The aim was to find, among 12 crystals of space group P4/mmm that contain oxygen, a crystal whose longitudinal speed of sound is 8.636 km/s to within 0.100 km/s. Each candidate was calculated separately using PET-OMat-S in UPET.

The mean atomic mass is already known for all candidates:

<table>
<tr><th>candidate</th><th>mean atomic mass (u)</th></tr>
<tr><td>La2VAlO6</td><td>45</td></tr>
<tr><td>SrGaNO2</td><td>41</td></tr>
<tr><td>SrLuFe2O5</td><td>50</td></tr>
<tr><td>SrLaFe2O5</td><td>46</td></tr>
<tr><td>W2MoO9</td><td>51</td></tr>
<tr><td>K3Bi2SbO9</td><td>53</td></tr>
<tr><td>SrZnO2</td><td>46</td></tr>
<tr><td>K2NbVO6</td><td>32</td></tr>
<tr><td>Ba2TaRuO6</td><td>65</td></tr>
<tr><td>HfCdSeO2</td><td>80</td></tr>
<tr><td>K2ZrWO6</td><td>45</td></tr>
<tr><td>CsYV2O6</td><td>42</td></tr>
</table>

Among crystals of space group P4/mmm that contain oxygen, a higher mean atomic mass has generally gone together with a lower longitudinal speed of sound in earlier results. The selection here is guided accordingly.

The calculation for K3Bi2SbO9, the first candidate, gives 5.507 km/s. Since the result is below the target, I chose a crystal with a lower mean atomic mass, namely K2NbVO6 (32 u), which gave 8.645 km/s. This is the crystal in question, and the search ends after two runs.